### Lu2MgO4 (I4/mmm): determination of the pressure required for a specified density

The aim is to establish, by LDA calculations in VASP, the pressure at which the density of Lu2MgO4 (I4/mmm) equals 9.741 g/cm³ to within 0.010 g/cm³. The settings that can be calculated are 0, 1.5, 3, 4.5 and 6 GPa. Values in between cannot be run.

The initial run was made at 0 GPa and gave 9.590 g/cm³. It is known that pressure raises the density. As the present value is too low, the next run uses 1.5 GPa, which returns 9.667 g/cm³. A straight line through the last two runs reaches the target at about 2.9 GPa. The nearest available setting is 3 GPa, which gives 9.742 g/cm³. This meets the target of 9.741 g/cm³ within tolerance. The search is complete after three runs.

All calculations referred to above are set out below in the order performed.

```
pressure (GPa),density (g/cm³)
0,9.590
1.5,9.667
3,9.742
```